This entry records a search over pressure for Si3N4 (P6_3/m). The target is a volume per atom of 10.121 Å³, within 0.020 Å³, and each run is a PBEsol calculation in the unnamed plane-wave code. The available runs cover 0, 3, 6 and 9 GPa and nothing in between.

My first calculation is at 6 GPa. It gives 10.221 Å³. At this point the value was too high, and it is known that pressure lowers the volume per atom. Following that, I tried 9 GPa, which gave 10.108 Å³. That is close enough, so no further runs were needed.